**Finding the strain along [110] under uniaxial stress at which Fe3Pt (Cu3Au type) reaches a target Fermi velocity**

To locate the strain along [110] under uniaxial stress at which Fe3Pt (Cu3Au type) attains a Fermi velocity of 3.65 ×10⁵ m/s within 0.03 ×10⁵ m/s, we performed v2-sregTM calculations in VASP 6.6.1 at several settings. Before these calculations, the crystal structures had been relaxed with r2SCAN. The setup permits computations at 0, +1.5, +3 and +4.5 %, and no further settings are included in the series.

A first calculation at 0 % gives a value of 3.06 ×10⁵ m/s. With the first run placed at the outermost setting and its result below the target, every remaining candidate lies on one side. The next step is +3 %, and it gives 3.66 ×10⁵ m/s. This lies within the tolerance around the target of 3.65 ×10⁵ m/s, so the search ends here after two runs.